Using PBEsol in Quantum ESPRESSO, we look for the strain along [1-100] under uniaxial stress at which LiScS2 (R-3m) has a volume per atom of 17.40 Å³, give or take 0.01 Å³. In this workflow the setting can take the values 0, +0.75, +1.5 and +2.25 % and nothing in between.

Our first setting is 0 %. The result is 17.25 Å³. The next run uses +0.75 %. It was chosen because the value so far is too low and because stretching a crystal usually gives it more volume. The result is 17.33 Å³.

Drawing a straight line through the last two results, we expect the target near +1.41 %. We run the closest available setting, +1.5 %, and get 17.40 Å³. With that, the target is reached within the tolerance and the workflow stops.